Question: which of 11 crystals that contain gallium has a minimum optical phonon frequency of 33.8 cm⁻¹, within 3.0 cm⁻¹? Method: PBEsol in the unnamed plane-wave code, one candidate per run.

The volumes per atom of the candidates come from earlier calculations. They are as follows.

```
candidate   structure  volume per atom (Å³)
LaAlGa          P-6m2                  23.8
Y2GaN3           P3m1                  15.7
GaCuW2O8           P2                  10.6
AlGa3PN3         P3m1                  13.0
GaBAs2            R3m                  17.9
ScGaO3           C2/m                  11.7
GaIn4Sb5          R3m                  33.4
GaIn5SbP5        P3m1                  25.9
TiGa3      Cu3Au type                  15.2
K2GaInS4          I-4                  26.5
GaAlP2         Pmn2_1                  20.3
```

For crystals that contain gallium, the minimum optical phonon frequency mostly falls as the volume per atom rises. Earlier results show this. The choice of the next candidate follows it.

The first candidate is TiGa3. Its minimum optical phonon frequency comes out at 146.4 cm⁻¹.

Too high. GaIn4Sb5 is chosen next for its larger volume per atom of 33.4 Å³. The result is 25.2 cm⁻¹.

Too low. K2GaInS4 is chosen next for its smaller volume per atom of 26.5 Å³. The result is 56.5 cm⁻¹.

Search closed without a match after three runs. The results so far and the search rule put the wanted volume per atom between 26.5 Å³ and 33.4 Å³. No untried candidate has a volume per atom in that interval. The closest result was that of GaIn4Sb5, at 25.2 cm⁻¹.